## Search among crystals of three elements for a given minimum direct gap

Among 10 crystals of three elements, a crystal with a minimum direct gap of 2.298 eV, within 0.100 eV, was sought. Candidates were calculated one after another with revPBE in PySCF. Structural relaxation had been carried out earlier with a different method, PBE.

The candidates and their known values of mean atomic mass were as follows.

| candidate | mean atomic mass (u) |
|---|---|
| PbZrO3 (cubic perovskite) | 69.3 |
| CaTiO3 (cubic perovskite) | 27.2 |
| Cd3SeS2 (P3m1) | 80.1 |
| SiSnC2 (P6_3mc) | 42.7 |
| GaAlSb2 (P-4m2) | 85.1 |
| LaAlO3 (cubic perovskite) | 42.8 |
| Cd5TeSe4 (I-4m2) | 100.6 |
| B2PN (R3m) | 16.7 |
| SiSnC2 (P-4m2) | 42.7 |
| GaAl3N4 (P-43m) | 25.8 |

The choice of candidates followed earlier results for crystals of three elements, in which a higher mean atomic mass mostly came with a smaller minimum direct gap. The search started with Cd5TeSe4, for which the result was 0.482 eV. The result fell short of the target, and LaAlO3, whose mean atomic mass was 42.8 u, was chosen for its lower mean atomic mass. It gave 3.526 eV. From the last two results, a straight line gave a mean atomic mass of roughly 66.1 u for the target. PbZrO3, with 69.3 u, was nearest among those left and gave 2.373 eV. This was the crystal that had been looked for, and the search ended.